Question: at which biaxial strain in the (0001) plane does the density of Mo2TeSe3 (P3m1) reach 8.178 g/cm³, within 0.020 g/cm³? Calculations with PET-OMAD-S+D3(BJ) in UPET answer it. Only the following settings are available: -3, -2, -1 and 0 %.

The search begins at 0 %, with a result of 7.838 g/cm³. Because stretching a crystal usually lowers its density and the current value is too low, the next setting to try is −1 %. This yields 7.944 g/cm³. The last two runs define a straight line. It hits the target near −3.2 %. The run at −3 %, the nearest setting, gives 8.175 g/cm³. The target was 8.178 g/cm³. This result is within the tolerance, so the search ends.